At what share of Se replaced by Te does the formation energy of Sn4Se3S5 (Pm) reach -0.4120 eV/atom, within 0.0070 eV/atom? Calculations with PBE+D3(BJ) in VASP answer this. Only 0, 33.3, 66.7 and 100 % are open to calculation.

Start at 0 %. This gives -0.4593 eV/atom. The value from the first run is too low. That run used an extreme setting, so every remaining setting lies on one side. We try 33.3 % next and get -0.4118 eV/atom. The target is -0.4120 eV/atom, and this result lies within the tolerance. We stop here. For exactly -0.4120 eV/atom, interpolation suggests about 33.2 %.